## Target bulk modulus within crystals of two elements

Which of 13 crystals of two elements has a bulk modulus of 160 GPa within 6 GPa? Bulk modulus is calculated one candidate at a time with PET-MAD-S 1.6 in UPET. Below are the volumes per atom of all candidates, as calculated earlier.

| candidate | structure | volume per atom (Å³) |
|---|---|---|
| TiO2 | P3_221 | 19.748 |
| WC | wurtzite | 12.541 |
| WMo | R-3m | 16.279 |
| AuPd3 | Cu3Au type | 15.648 |
| NbB2 | P6/mmm | 9.322 |
| GaPt3 | Cu3Au type | 14.935 |
| SiGe | NiAs type | 17.741 |
| ReGe2 | I4/mmm | 14.821 |
| TaMo | CsCl type | 16.788 |
| NbAl3 | I4/mmm | 15.757 |
| Al4Cu3 | C2/m | 13.640 |
| In2Ru | P4/mmm | 21.298 |
| YPb2 | P6/mmm | 29.052 |

Among crystals of two elements, those with a larger volume per atom have mostly had a lower bulk modulus in earlier results, which guides the search. Starting with In2Ru: bulk modulus 109 GPa. Since the result falls short, the next pick has a smaller volume per atom: SiGe at 17.741 Å³, yielding 84 GPa. Contrary to the rule of thumb, SiGe moved the result away from the target. Something besides volume per atom matters here. The search goes on. Since the target is undershot, the next candidate is WC, whose volume per atom is smaller at 12.541 Å³, and it returns 261 GPa. Linear estimate: volume per atom of about 15.508 Å³. Closest remaining candidate AuPd3 (15.648 Å³) gives 157 GPa. Match found after four runs: this crystal meets 160 GPa within tolerance.